To find the biaxial strain in the (001) plane at which YNiBi (half-Heusler) has an in-plane stress of 3.20 GPa (within 0.60 GPa), I ran a series of PBEsol calculations with GPAW 26.7.0. The calculations can only be done at -3, -1.5, +1.5 and +3 %, not at values in between.

The search begins at -1.5 %, which gives -3.39 GPa. The value so far is too low, and since more stretching needs more tensile stress, the next setting to try is +3 %, which gives 5.45 GPa. A linear estimate from the last two results points to roughly +1.9 %. Running at +1.5 %, the nearest setting to that, gives 2.94 GPa. So +1.5 % is the answer, giving 2.94 GPa, and the search needed three runs.